The goal here is to find the biaxial strain in the (11-20) plane at which AlAgO2 (P6_3/mmc) has a maximum zone-centre phonon frequency without LO shift of 798.59 cm⁻¹, within 2.00 cm⁻¹. We answer this with PBEsol, using the unnamed code. Calculations are available at -1.5, -0.75, 0, +0.75 and +1.5 % and at no other settings.

At 0 %, the first run gives a value of 781.82 cm⁻¹. The value is below the target. With only one run, the direction is not yet known, so we try -1.5 % next, which gives 803.70 cm⁻¹.

The target is bracketed by the runs at -1.5 % and 0 %. A run at -0.75 %, in between, gives 792.69 cm⁻¹. The target 798.59 cm⁻¹ lies between the results for -1.5 % and -0.75 %, which are neighbouring settings, but neither result is within the tolerance. The closest is -1.5 %, with 803.70 cm⁻¹. A straight line between the two results reaches the target at about -1.15 %.